## Transverse speed of sound of Si (diamond) as a function of share of Si replaced by C

Calculations with ABINIT at the revPBE level are used to find the share of Si replaced by C at which Si (diamond) has a transverse speed of sound of 6.98 km/s ± 0.60 km/s. The permitted settings are 0, 62.5, 75 and 100 %. No other values can be requested.

Run 1: 75 %, result 8.88 km/s. The result is too high. A second point at 62.5 % is needed to establish the direction. It gives 8.19 km/s. Continuing in the same direction, the run at 0 % gives 5.26 km/s. Between 0 % and 62.5 %, which are neighbours in the set of settings, the result crosses 6.98 km/s without coming within the tolerance. Closest: 62.5 %, 8.19 km/s. Estimated position of 6.98 km/s by linear interpolation: about 37 %.

For reference, the complete list of runs follows, ordered by time of execution.

```
share replaced (%)  transverse speed of sound (km/s)
75                                              8.88
62.5                                            8.19
0                                               5.26
```